This search finds the biaxial strain in the (001) plane that brings the minimum direct gap of Zn6Cd2Te2SeS5 (Cmm2) to 0.843 eV, with a tolerance of 0.005 eV. All runs were done with PBE in GPAW 26.7.0. Only the settings -1, 0, +1 and +2 % can be used here, so any value in between has to be judged from these runs.

We start at -1 %. This gives 0.806 eV.

Starting from an extreme setting, the first result was too low. Settings on that side are exhausted by definition, so we move inward to +1 %. The result there is 0.871 eV.

Drawing a straight line through the last two results, the target falls at about +0.1 %. The nearest setting we can use is 0 %. It gives 0.840 eV.

That meets the target within the tolerance, which ends the search after three runs.